Calculations with PBEsol in VASP 6.6.1 were used to find the biaxial strain in the (11-20) plane that brings the effective hole mass of Sc2AlGa3PN5 (P3) to 0.42 mₑ within 0.01 mₑ. Within this data set, the setting takes the values 0, +1.5, +3 and +4.5 % only.

The search starts at 0 %, with a result of 0.58 mₑ. A value that is too high at the very end of the range leaves only the settings on one side to be tried, and the search accordingly moved to +3 %, where the result was 0.44 mₑ. The value approached the target but did not reach it. The next run, at +4.5 %, yields 0.42 mₑ. This meets the target within the tolerance, so the search terminates.